I sought, among 14 crystals of space group R3m that contain phosphorus, a crystal with a transverse speed of sound of 3.676 km/s within 0.080 km/s. The transverse speed of sound was computed with SevenNet-l3i5 in SevenNet 0.13.0, one candidate at a time. I begin with the volume per atom of the candidates, known from earlier calculations and given in the table below.

| candidate | volume per atom (Å³) |
|---|---|
| In4BiAsP2 | 30.4 |
| Ga2In2Sb3P | 30.5 |
| Ga2In3AsP4 | 24.8 |
| GaInSbP | 28.2 |
| Ga4Sb2AsP | 25.5 |
| Al4AsP3 | 21.4 |
| Al5SbAs3P | 24.2 |
| AlIn4P5 | 25.3 |
| AlGa4AsP4 | 21.3 |
| GaIn3Sb2P2 | 29.8 |
| AlBP2 | 15.6 |
| Al4InP5 | 21.8 |
| Ga5SbAs3P | 24.2 |
| Ga6InSb5P2 | 27.5 |

For crystals of space group R3m that contain phosphorus, previous results indicate that the transverse speed of sound is mostly lower when the volume per atom is larger. This tells me which candidate to take next. A first calculation, for AlIn4P5, gives 2.975 km/s. Since the value falls short of the target, the next candidate should have a smaller volume per atom. I chose Al4InP5 (21.8 Å³) and obtained 3.647 km/s. That matches the target of 3.676 km/s, and the search among the crystals is complete.